For B2PN (Amm2), the goal is a mean nearest-neighbour distance of 1.546 Å within 0.001 Å, and PBE+D3(BJ) calculations in ABINIT are used to find the strain along [100] under uniaxial stress that achieves it. Because the runs could be performed only at -4.5, -3, -1.5 and 0 %, the search for the wanted value is restricted to these settings.

The search opens with a run at -1.5 %, which gives 1.553 Å. The value so far was too high. Because stretching a crystal usually moves its atoms apart, the next run used -3 %, which gave 1.546 Å. At -3 %, the value of 1.546 Å satisfies the target of 1.546 Å, which completes the search in two runs.